Searching crystals that contain magnesium for a target effective electron mass

Among 14 crystals that contain magnesium, we are looking for an effective electron mass of 0.490 mₑ, within 0.010 mₑ, calculating one candidate after another with PBE+D3(BJ) in GPAW. For the geometry, we relied on structures relaxed earlier with PBE. For each candidate, the minimum direct gap is known from calculations done before. The values are:

| candidate | structure | minimum direct gap (eV) |
|---|---|---|
| Mg3ZnO4 | Cmmm | 3.24 |
| Mg4Te3Se | P3m1 | 1.97 |
| MgZn3Se4 | Cm | 1.40 |
| Mg3HgS4 | P3m1 | 1.34 |
| MgZnCdTe3 | P3m1 | 0.98 |
| MgZn3O4 | Cm | 1.27 |
| MgSO4 | Cmcm | 5.43 |
| MgZnSe2 | P3m1 | 1.54 |
| MgZnCdS3 | P3m1 | 1.69 |
| NaMgBO3 | C2/c | 3.65 |
| MgSiO3 | R32 | 5.12 |
| MgZn2CdSe4 | P-42m | 1.21 |
| MgZn2SeS2 | I-4m2 | 1.88 |
| MgZn5O6 | R3 | 1.13 |

Previous calculations on crystals that contain magnesium show a pattern: where the minimum direct gap is larger, the effective electron mass is mostly larger as well. This steers our choice. The search opens with MgSiO3. Its effective electron mass is 0.378 mₑ. To bring the value up to the target, we chose a crystal with a larger minimum direct gap, namely MgSO4 at 5.43 eV. The result is 0.493 mₑ. That matches the target of 0.490 mₑ, so this crystal is our answer and the search is done.